# Finding the biaxial strain in the (0001) plane that gives Sr2TlAsI2 (P-6m2) the wanted band gap

For Sr2TlAsI2 (P-6m2), we look for the biaxial strain in the (0001) plane at which the band gap comes to 0.36 eV, allowing 0.01 eV either way. We use PBE in VASP for each calculation. We can only run the calculations at the following settings: 0, +0.75, +1.5 and +2.25 %. Values in between are not available.

The first run, at 0 %, gives 0.31 eV. Here is what we know so far: the first run used the end of the range, and its value is too low. The remaining settings all lie on one side of it. Trying +1.5 % next, we get 0.41 eV.

A linear estimate based on the last two runs points to about +0.75 %. At +0.75 %, the nearest available setting, the result is 0.36 eV. We have hit the target of 0.36 eV closely enough, so no more runs are needed. In total the search took three runs.